# Finding the right biaxial strain in the (0001) plane for a target minimum direct gap of GaBN2 (P3m1)

Using r2SCAN in VASP, we search for the biaxial strain in the (0001) plane that gives GaBN2 (P3m1) a minimum direct gap of 3.49 eV, within a tolerance of 0.01 eV. In this set of calculations, runs are possible at -0.8, 0, +0.8 and +1.6 % and nowhere in between.

The first run, at 0 %, gives 3.42 eV. That is too low, and one run cannot tell us which way to go, so we try +1.6 % next. It gives 3.52 eV. The last two runs, joined by a straight line, point to roughly +1.12 %. We take +0.8 %, the nearest option, which gives 3.49 eV. That is within the tolerance, so the search ends here after three runs.